The task is to find which of 11 crystals that contain calcium has a formation energy of −3.131 eV/atom, within 0.060 eV/atom. We calculate the formation energy for one candidate at a time with PBE+U in VASP. Each candidate comes with a known mean atomic mass, listed below.

| candidate | structure | mean atomic mass (u) |
|---|---|---|
| CaGd2Se4 | Pnma | 95.8 |
| CaLiCoF6 | Cc | 24.4 |
| CaEuGe | Pnma | 88.2 |
| CaNiCuF6 | P-31c | 30.7 |
| Ca2In2FeO6 | C2/m | 42.0 |
| Ca2CrCu2O5 | Cmmm | 33.9 |
| Ca4Cr6CoO16 | I-4m2 | 29.2 |
| Ca2VSeO6 | I4/m | 30.6 |
| CaMnF4 | I4/mcm | 28.5 |
| Ca2MnF6 | Cmce | 27.7 |
| CaV2As2O10 | Fdd2 | 30.1 |

The choice is guided by what earlier results show for crystals that contain calcium: where the mean atomic mass is higher, the formation energy is mostly higher as well.

We start with Ca2VSeO6, which gives −2.390 eV/atom. To bring the result down, we choose CaLiCoF6, whose mean atomic mass of 24.4 u is lower. Its result is −3.137 eV/atom. Its value is close enough to −3.131 eV/atom, which makes it the crystal we wanted. The search took two runs.